A crystal with the wanted formation energy among crystals that contain tungsten

Goal: find a crystal among 9 crystals that contain tungsten with a formation energy of -2.12 eV/atom ± 0.08 eV/atom. Each candidate gets its own r2SCAN run in VASP.

The table lists the mean nearest-neighbour distance of each candidate, known from previous calculations.

```
candidate	mean nearest-neighbour distance (Å)
VWGe4 (C2/m)	2.65
Hf2WSiO8 (Pm)	1.92
ThLaW2B8 (Amm2)	2.06
NbReW (Cmmm)	2.72
WGeO4 (P4/mmm)	2.10
TiIrW2O8 (Cmm2)	1.95
Ta2WN3 (P3)	2.06
W2B (I4/mcm)	2.38
WMo3 (P2/m)	2.73
```

Past results on crystals that contain tungsten point one way. A larger mean nearest-neighbour distance usually comes with a higher formation energy, and that helps decide what to try. I started with VWGe4, which gives a formation energy of 0.00 eV/atom. That's too high, so next is a crystal with a smaller mean nearest-neighbour distance: TiIrW2O8, at 1.95 Å. It gives -2.09 eV/atom. This result fits, so this crystal is the answer and the search ends.